### The biaxial strain in the (001) plane that gives Ba2LaAg5S6 (C2/m) a chosen strain normal to the plane

At which biaxial strain in the (001) plane does the strain normal to the plane of Ba2LaAg5S6 (C2/m) reach 2.021 %? A deviation of 0.200 % is allowed. The runs use PBEsol in VASP 6.6.1. The settings at which a calculation may be performed are restricted to -2.4, -1.2, +1.2 and +2.4 %.

The search begins at +1.2 %. There the value is -0.896 %. So far the result was too low. It is known that a crystal that is stretched in a plane usually gets thinner across it. That pointed to -1.2 % as the next setting. The run gave 0.963 %.

A linear estimate from the last two runs points to about -2.6 %. The run at -2.4 % is the nearest possible. Its value is 1.993 %. This is within the tolerance. The search ends here.